Using SIESTA 5.4.2 with PW91, we search for the pressure at which the density of BaSe (rock salt) equals 4.917 g/cm³ to within 0.010 g/cm³. For this question, results are available only for 0, 0.5, 1 and 2 GPa.

A first run at 0 GPa gives a value of 4.858 g/cm³.

The result is too low. Physics helps with the next choice here: pressure raises the density. Following this, we move to 0.5 GPa, which gives 4.923 g/cm³.

This is within the tolerance, so the search ends here.